This section determines the pressure that brings the lattice parameter a of Pt (fcc) to 3.865 Å, to within 0.004 Å, using LDA as implemented in VASP. Calculations are available only at the settings 0, 5, 10 and 20 GPa.

At 5 GPa, the first calculation yields 3.881 Å. The value so far is too high. Since pressure usually shortens the lattice parameters, the next run used 10 GPa, which gave 3.863 Å. This is close enough to the target of 3.865 Å, and the search stops. An interpolation between the calculated points places the exact value of 3.865 Å at roughly 9.44 GPa.